We want to find the thickness of a hydrogen-capped film with (110) faces at which the band gap of GeSn (zinc blende) comes to 1.384 eV, to within 0.050 eV, using PBEsol calculations in VASP 6.6.1. Before these calculations, the structures had already been relaxed with PBE. Only the settings 4.4, 6.6, 8.8 and 11 Å are available for runs.

The first run, at 8.8 Å, gives 0.567 eV. This is too low. A single run says nothing about which way the value moves, so we tried 11 Å as well and got 0.316 eV. The value moved the wrong way, so the next setting is 6.6 Å, on the other side, with a result of 0.821 eV. The change went the right way but fell short. Moving on to 4.4 Å gives 1.393 eV. This lies close enough to the target value of 1.384 eV, so no further runs are needed.